Among 11 crystals of two elements, one with a longitudinal speed of sound of 7.21 km/s to within 0.20 km/s was sought. Candidates were calculated one at a time with PBEsol in the unnamed plane-wave code. Listed below is the mean nearest-neighbour distance for each candidate, as known from earlier calculations.

<table>
<tr><th>candidate</th><th>mean nearest-neighbour distance (Å)</th></tr>
<tr><td>YIn3 (Cu3Au type)</td><td>3.23</td></tr>
<tr><td>ScRu (CsCl type)</td><td>2.74</td></tr>
<tr><td>FePt3 (Cu3Au type)</td><td>2.73</td></tr>
<tr><td>TiAl3 (Pmm2)</td><td>2.78</td></tr>
<tr><td>LaGa3 (Cu3Au type)</td><td>3.11</td></tr>
<tr><td>CuPt8 (I4/mmm)</td><td>2.70</td></tr>
<tr><td>V7Fe (I4/mmm)</td><td>2.51</td></tr>
<tr><td>TaIr5 (C2/m)</td><td>2.72</td></tr>
<tr><td>Ta2Mo3 (I4/mmm)</td><td>2.73</td></tr>
<tr><td>Bi3Sb (Pm)</td><td>3.02</td></tr>
<tr><td>NbC (WC type)</td><td>2.26</td></tr>
</table>

The choice of candidates was guided by earlier results for crystals of two elements, in which those with a larger mean nearest-neighbour distance mostly show a lower longitudinal speed of sound.

The search opens with ScRu, whose longitudinal speed of sound comes out at 5.53 km/s. Since the value is below the target, the next choice is V7Fe, whose mean nearest-neighbour distance is smaller at 2.51 Å. The result is 6.45 km/s. Joining the last two results by a straight line gives an estimated mean nearest-neighbour distance of about 2.32 Å, and NbC, with 2.26 Å, is the closest candidate left. Its result is 7.46 km/s. Based on the results so far and the rule guiding the search, the sought crystal should have a mean nearest-neighbour distance between 2.26 Å and 2.51 Å. None of the untried candidates falls in this interval, so the search ended without a match after three runs. The closest result was that of NbC, at 7.46 km/s.